Which of 12 crystals that contain germanium has a mean nearest-neighbour distance of 2.728 Å, within 0.030 Å? We calculate the mean nearest-neighbour distance with PET-MAD-S 1.6 in UPET, one candidate at a time. We already have the mean atomic mass for each crystal, as follows.

```
candidate,structure,mean atomic mass (u)
GeSnSb2Te5,Cm,119
NaLaAl2Ge2,Pmm2,60
Si11Ge5,Pm,42
Hf2GeSnO8,Cmmm,56
SiGe3,P-4m2,61
HfGeO4,P6_3mc,53
Nb4Ge3C,P-43m,75
SiGe,C2/c,50
CdAu2GeTe4,I-42m,136
SiGe2C2,R3m,39
Pt7Si2Ge2,P3m1,142
Ge7Pb,Amm2,89
```

Earlier results for crystals that contain germanium show that those with a higher mean atomic mass mostly have a larger mean nearest-neighbour distance, and we use this to guide the choice.

The first candidate is Nb4Ge3C, and its mean nearest-neighbour distance comes out as 2.235 Å. The value is too low. CdAu2GeTe4, whose mean atomic mass is higher at 136 u, comes next and gives 2.700 Å. This matches the target of 2.728 Å within the tolerance, so this crystal is the one we were looking for, found after two runs.